# Which of the crystals that contain lead has the wanted elastic constant C12

Among 11 crystals that contain lead, one with an elastic constant C12 of 25 GPa is wanted. Results within 4 GPa count as a match. The elastic constant C12 comes from PBEsol calculations in VASP, done for one candidate after another. Earlier calculations give the volume per atom for every candidate. We collect them in the following table.

```
candidate   structure  volume per atom (Å³)
ScPb2SbO6      P4/mmm                13.314
TiPbBi2O6          R3                14.893
CdPbSe2          R-3m                25.252
CaSnPbCl6        P312                29.225
ZnPbAsP          P3m1                24.718
PbTe          WC type                33.714
SnPbTe2          R-3m                32.291
Ta2PbO6         P-31m                14.399
ZnPbTe2          R-3m                27.625
LaAgPb2        P4/nmm                26.675
La3Pb      Cu3Au type                31.006
```

We use a trend to guide the search. For crystals that contain lead, earlier results link a larger volume per atom to a lower elastic constant C12 in most cases.

First, ScPb2SbO6 is calculated. The result is 114 GPa.

The value lies above the target. A crystal with a larger volume per atom is therefore next. This is CaSnPbCl6, at 29.225 Å³. The result is 28 GPa.

The result lies within the tolerance. This crystal is the answer, found after two runs.